**Crystals of four elements: search for a given minimum direct gap**

The question was which of 8 crystals of four elements has a minimum direct gap of 2.54 eV, within 0.10 eV. We calculated the minimum direct gap for one candidate at a time with PBEsol in VASP 6.6.1. Each candidate's mean atomic mass was available before the search:

| candidate | mean atomic mass (u) |
|---|---|
| Zn6Te2SeS3 (Pmm2) | 68.55 |
| Li6PBrO5 (F-43m) | 17.89 |
| AlGa2InP4 (P-4m2) | 50.64 |
| Ba3ZrTi2O9 (Amm2) | 49.53 |
| ZrTiGe2O8 (Pmm2) | 34.36 |
| CaYbMg4Bi4 (C2/m) | 114.63 |
| SiGePb2O8 (P-4m2) | 53.59 |
| CaZrTa2O8 (C2) | 51.77 |

Earlier results had shown that, for crystals of four elements, the mean atomic mass and minimum direct gap mostly move in opposite directions, a higher mean atomic mass going with a smaller minimum direct gap. This informed the choice. For Li6PBrO5, the first candidate, the result was 5.29 eV. Since the result was too high, we chose Zn6Te2SeS3, with a higher mean atomic mass (68.55 u). Its result was 1.08 eV. Following a straight line through the last two points, we aimed for a mean atomic mass of about 50.98 u. The nearest remaining crystal, AlGa2InP4 at 50.64 u, gave 1.35 eV. This was too low, so a crystal with a lower mean atomic mass came next: ZrTiGe2O8, whose mean atomic mass is 34.36 u. It gave 2.08 eV. The search was closed after four runs without finding a suitable crystal. To reach 2.54 eV, the mean atomic mass would have had to lie between 17.89 u and 34.36 u, going by the rule and the results obtained. The untried candidates all fell outside this range. The closest value recorded was 2.08 eV, for ZrTiGe2O8.